Our task is to find the thickness of a film with (11-20) faces at which LiBC (P6_3/mmc) has a band gap of 1.1 eV, within 0.1 eV. Calculations with r2SCAN, run in VASP 6.6.1, will answer it. The choice is restricted to 4.1, 5.5, 6.9 and 8.2 Å, since these are the only settings at which a run can be made.

The first run, at 6.9 Å, gives 1.4 eV.

The value is too high, but from one run we cannot tell the direction. So we try 8.2 Å, which gives 1.5 eV.

The last step went the wrong way, so we turn to 5.5 Å, on the other side. This gives 1.1 eV.

This meets the tolerance, and no further runs are needed.